**Finding the pressure at which Ga2TeSe (R3m) reaches a target lattice parameter a**

The task is to find the pressure at which Ga2TeSe (R3m) has a lattice parameter a of 3.867 Å, to within 0.004 Å. Each run uses PBE+D3(BJ) in GPAW. Runs can only be done at 0, 1, 2 and 3 GPa. Nothing in between is available.

A first run at 0 GPa gives a value of 3.939 Å. The value so far is too high. Since pressure usually shortens the lattice parameters, the next run moves to 1 GPa, which gives 3.913 Å.

The linear estimate from the last two runs puts the target near 2.8 GPa. We run at 3 GPa, the closest setting, and obtain 3.867 Å. This lies within the tolerance, and the search ends.

All runs from this section appear below in the order of calculation.

| pressure (GPa) | a (Å) |
|---|---|
| 0 | 3.939 |
| 1 | 3.913 |
| 3 | 3.867 |